Out of 12 crystals of two elements, we want the one with a maximum zone-centre phonon frequency without LO shift of 321.6 cm⁻¹ within 30.0 cm⁻¹. The maximum zone-centre phonon frequency without LO shift comes from MACE-MPA-0+D3(BJ) calculations in MACE, done candidate by candidate.

The following table collects the volume per atom of the candidates from earlier calculations.

| candidate | structure | volume per atom (Å³) |
|---|---|---|
| Sc2Se3 | C2/m | 23.358 |
| BAs | zinc blende | 13.585 |
| MgTe | P6_3mc | 32.907 |
| SiO2 | I-42d | 14.843 |
| BiS2 | C2/m | 23.122 |
| SiO2 | rutile | 7.986 |
| CdSe | wurtzite | 28.963 |
| Sb2Te3 | Pnma | 32.440 |
| HfO2 | I4_1/amd | 14.053 |
| SiC | zinc blende | 10.333 |
| InSb | wurtzite | 34.709 |
| AuCl | P4_2/ncm | 25.549 |

Earlier results for crystals of two elements show that those with a larger volume per atom mostly have a lower maximum zone-centre phonon frequency without LO shift. We use this to guide the choice among the candidates. We start with SiO2 (I-42d), which gives 1071.7 cm⁻¹. Too high. The next candidate is InSb, with a larger volume per atom of 34.709 Å³, and it gives 182.1 cm⁻¹. Drawing a straight line through the last two points, we expect the target near a volume per atom of 31.594 Å³. So we take Sb2Te3 (32.440 Å³) and get 157.2 cm⁻¹. The value for Sb2Te3 moved the wrong way, which shows that the volume per atom is not the whole story. We keep going. Since we fell short, we look for a smaller volume per atom. CdSe, at 28.963 Å³, gives 174.8 cm⁻¹. Below target, so we go to AuCl, whose volume per atom is smaller at 25.549 Å³. Result: 330.9 cm⁻¹. That is within the tolerance, so this is the crystal we were looking for.